Searching crystals of space group I4mm for a given Young's modulus

This search goes through 13 crystals of space group I4mm for a Young's modulus of 208.8 GPa, within 10.0 GPa. PET-OMat-S calculations in UPET 0.3.1 treat one candidate at a time.

Earlier calculations give the volume per atom of each candidate:

```
candidate	volume per atom (Å³)
Ti2TaC2N	10.419
Ti2Nb2VN5	10.140
Zr2NbCN2	12.043
CeCo2GeSn	18.326
Mn2Fe2Co	11.262
Ti3CrMoN5	9.542
SrZn3Ga	20.890
SmInRh2Bi	23.006
Ni4Pd3SiGe4	14.093
Li4Zr3Ti	21.131
Ta3Nb4N7	10.976
ZrTiAl6	16.625
CoNiPd	12.431
```

The choice is guided by earlier results for crystals of space group I4mm: where the volume per atom is larger, the Young's modulus is mostly lower.

The first candidate is SmInRh2Bi, with a Young's modulus of 44.4 GPa.

The result falls short of the target, so a crystal with a smaller volume per atom follows. ZrTiAl6, with 16.625 Å³, gives 180.5 GPa.

A straight line through the last two results puts the target at a volume per atom of about 15.298 Å³. Ni4Pd3SiGe4 comes nearest among those left, at 14.093 Å³, and gives 43.6 GPa.

Ni4Pd3SiGe4 breaks the rule of thumb by moving away from the target. The volume per atom is not the only factor. The search continues from here. Since the value is too low, Ti3CrMoN5 is tried next for its smaller volume per atom of 9.542 Å³. It gives 278.8 GPa.

The last two results, joined by a straight line, reach the target at a volume per atom of about 10.896 Å³. Of those left, Ta3Nb4N7 (10.976 Å³) is closest. It gives 287.0 GPa.

Contrary to the guide, Ta3Nb4N7 moves the result away from the target. Other factors besides the volume per atom matter here. The search continues. Since the value is too high, CoNiPd is tried next for its larger volume per atom of 12.431 Å³. It gives 212.4 GPa.

A match. Search finished after six runs.